## Selection by lattice parameter a within a set of crystals with the zinc-blende structure

Among 9 crystals with the zinc-blende structure, the crystal with a lattice parameter a of 5.765 Å, within 0.080 Å, was searched for by calculating candidates individually with BLYP in the unnamed plane-wave code.

Below, the candidates are listed together with their previously known mean atomic mass.

| candidate | mean atomic mass (u) |
|---|---|
| BN | 12 |
| MgS | 28 |
| AlN | 20 |
| BP | 21 |
| BAs | 43 |
| ZnSe | 72 |
| HgSe | 140 |
| GaSb | 96 |
| ZnS | 49 |

Among crystals with the zinc-blende structure, earlier results show that a higher mean atomic mass generally goes with a larger lattice parameter a. This trend guided the choice of candidates.

The search started with GaSb, yielding 6.354 Å. Since the value was too high, ZnSe was calculated next, its mean atomic mass of 72 u being lower. The result was 5.844 Å. As the value lies within the tolerance, this is the crystal sought, found after two runs.